## Search over share of Ge replaced by Si for the lattice parameter a of ZrGe3O8 (P2/m)

Calculations with MACE-MPA-0 in MACE 0.3.16 determine the share of Ge replaced by Si at which the lattice parameter a of ZrGe3O8 (P2/m) comes to 4.47 Å, within 0.01 Å. The available settings are limited to 0, 33.3, 66.7 and 100 %.

The first run, at 0 %, gives 4.60 Å. The starting setting lay at the limit of the range, and its value exceeded the target. All remaining candidates lay on one side of it. 33.3 % was tried next and gave 4.52 Å. A linear estimate points to roughly 54 %, so the next run is at the nearest setting, 66.7 %. It gives 4.47 Å. The value is close enough to the target, so no further run is needed. The search took three runs.